Searching among crystals of three elements for a target volume per atom

Using PET-OMat-S in UPET, we calculate the volume per atom of 11 crystals of three elements one at a time until one comes to 17.109 Å³, within 0.300 Å³. As a guide, the following table lists the mean atomic mass of each candidate, which is known beforehand.

| candidate | mean atomic mass (u) |
|---|---|
| Zr2W3N5 (I4/mmm) | 80 |
| MgAl2N2 (R-3m) | 21 |
| Ga2AsN (P-4m2) | 57 |
| InCu2Au2 (P3m1) | 127 |
| AlCoCu (Pmmm) | 50 |
| HfSiSe (P4/nmm) | 95 |
| WMoN2 (P-6m2) | 77 |
| Cu2TeSe (P-6m2) | 83 |
| Mg3B2O6 (Pnnm) | 17 |
| ZrNiP2 (P4/nmm) | 53 |
| CoNi2Ge6 (Immm) | 68 |

The choice is guided by what earlier results show for crystals of three elements, namely that a higher mean atomic mass mostly comes with a larger volume per atom. We calculate WMoN2 first and obtain 10.125 Å³. Since this falls short, we choose a candidate with a higher mean atomic mass, namely InCu2Au2 (127 u). Its result is 16.948 Å³. Since the result lies within the tolerance, this is the crystal sought and no further candidates need checking.